For AsSI (Pnma), the aim was to find the biaxial strain in the (001) plane at which the volume per atom came to 26.7 Å³, to within 0.1 Å³. This was done by calculations with r2SCAN+D3(BJ), using GPAW 26.7.0. Only the settings -2, -1, 0, +1 and +2 % were open to calculation.

A first run was made at 0 %. It gave 27.4 Å³.

The current result was too high. As stretching a crystal usually gives it more volume, the setting was moved to −2 %, where the value came out at 26.7 Å³. The result was therefore close enough to the target of 26.7 Å³, and no further runs were made.